**Screening crystals that contain lead for a target band gap**

We search 12 crystals that contain lead for one with a band gap of 1.03 eV within 0.08 eV, calculating band gap with PBEsol in FLEUR for one candidate at a time. All structures had been relaxed with r2SCAN prior to these calculations.

Prior values of mean atomic mass for every candidate are given in the table below.

| candidate | structure | mean atomic mass (u) |
|---|---|---|
| KPbBi | Imma | 151.76 |
| PbClF | P4/nmm | 87.22 |
| PbSb | P6/mmm | 164.48 |
| Cs2SnPbBr2Cl4 | I4/mmm | 89.33 |
| SnPbSeS | Amm2 | 109.24 |
| CsPbIF2 | P4/mmm | 101.00 |
| CsPbBrCl2 | P4/mmm | 98.18 |
| MgHgPb2As4 | I-4 | 117.37 |
| Cs2SnPbBr6 | Fm-3m | 107.12 |
| Mg2ZrPbO6 | Fm-3m | 44.30 |
| Hg2Pb3Se5 | C2/m | 141.76 |
| KPbBr3 | cubic perovskite | 97.20 |

Earlier results for crystals that contain lead show that a higher mean atomic mass mostly accompanies a smaller band gap. This trend guides the choice of candidates. The first calculation, for MgHgPb2As4, yields 0.00 eV. The value falls short of the target. PbClF, whose mean atomic mass is lower at 87.22 u, is calculated next. It gives 3.31 eV. A linear estimate in mean atomic mass gives about 107.99 u. The best match left is Cs2SnPbBr6 (107.12 u), with 0.95 eV. As this result lies within tolerance of the target value, this crystal is the one sought.